Setting the volume per atom of MgF2 (rutile) by adjusting the biaxial strain in the (001) plane

The volume per atom of MgF2 (rutile) should come to 10.62 Å³, within 0.01 Å³. Runs with PET-MAD-S 1.6+D3(BJ) in UPET 0.3.1 search for the biaxial strain in the (001) plane that gives it. Calculations can be done at -1, -0.5, 0, +0.5 and +1 % and at no other settings.

A first run at -1 % yields 10.55 Å³.
Because stretching a crystal usually gives it more volume, a value that is too low points to 0 % as the next setting. It gives 10.69 Å³.
The linear estimate from the last two runs is about -0.50 %, so the next run is at -0.5 %, the nearest setting: 10.62 Å³.
This is within tolerance of the target, so the search ends.